Goal: find a crystal among 10 crystals that contain aluminium with a density of 6.93 g/cm³ ± 0.20 g/cm³. Each candidate gets its own RPBE run in VASP. Known mean atomic mass for all candidates:

| candidate | structure | mean atomic mass (u) |
|---|---|---|
| Al4As3P | Pm | 45 |
| AlIr | CsCl type | 110 |
| Al2BAs3 | I-4m2 | 48 |
| Al6CuIr | P-6m2 | 52 |
| SrHfAl2O6 | R32 | 42 |
| ScZnAlC2 | P-4m2 | 32 |
| Al2Si | P6_222 | 27 |
| ScAl2InN4 | R3m | 34 |
| AlGaAsN | P-6m2 | 46 |
| LaAlO3 | I4/mcm | 43 |

Past results on crystals that contain aluminium point one way. A higher mean atomic mass usually comes with a higher density, and that helps decide what to try.

Starting with Al4As3P, the calculated density is 3.24 g/cm³. Too low. Going to a higher mean atomic mass, I picked Al6CuIr (52 u), which gives 5.45 g/cm³. That's too low, so next is a crystal with a higher mean atomic mass: AlIr, at 110 u. It gives 13.07 g/cm³. Nothing found after three runs. The goal was 6.93 g/cm³, and the results point to a mean atomic mass somewhere between 52 u and 110 u. No candidate left to try sits in that range. The nearest value came from Al6CuIr, with 5.45 g/cm³.